Goal: find which of 11 crystals of space group P2_1/c comes to a lattice parameter b of 5.63 Å, within 0.05 Å. I ran WC in SIESTA, one candidate after another.

This table gives the mean atomic mass of each candidate, known before the search.

```
candidate  mean atomic mass (u)
CdCoSb4                   109.7
ZrO2                       41.1
Ni2SiGe                    54.5
FeAsS                      54.3
HfSe2                     112.1
HfTiO4                     48.4
Pt2SiGe                   122.7
Co2SiGe                    54.6
Sr2ZnWO6                   52.0
CdNiSb4                   109.7
NaCO2                      16.7
```

In earlier results for crystals of space group P2_1/c, the lattice parameter b is mostly larger when the mean atomic mass is higher. This trend guides the choice. I started with HfSe2, which gives 6.68 Å. That is too high, so next is a crystal with a lower mean atomic mass: Sr2ZnWO6, with 52.0 u. It gives 5.60 Å. This crystal is the match, and the search is finished after two runs.